This section searches 9 crystals of space group Cm that contain oxygen for a band gap of 2.650 eV ± 0.070 eV. Calculations use RPBE in SIESTA, one candidate at a time. Structure relaxation was carried out with PBEsol prior to the calculations reported here.

Mean atomic mass of the candidates, known in advance:

| candidate | mean atomic mass (u) |
|---|---|
| Sc3InO6 | 34.57 |
| Al3InO6 | 29.18 |
| CrHO2 | 21.25 |
| MgZn4Cd3O8 | 46.94 |
| MgZn3O4 | 35.56 |
| AlGa3O6 | 33.21 |
| Ta3NbO10 | 56.84 |
| Al2GaInO6 | 33.45 |
| YAl2GaO6 | 30.86 |

Among crystals of space group Cm that contain oxygen, a higher mean atomic mass has mostly gone with a smaller band gap in earlier results, and the search uses this.

The search starts with YAl2GaO6, which gives 3.333 eV.

Too high. Next candidate with a higher mean atomic mass: MgZn3O4 (35.56 u), result 1.667 eV.

Fitting a straight line to the last two points gives a mean atomic mass of about 32.79 u. AlGa3O6, at 33.21 u, is the nearest match left. It yields 2.786 eV.

Linear estimate from the last two results: mean atomic mass ≈ 33.50 u. Nearest remaining candidate: Al2GaInO6 (33.45 u), result 2.695 eV.

This is the crystal being searched for, and the search ends.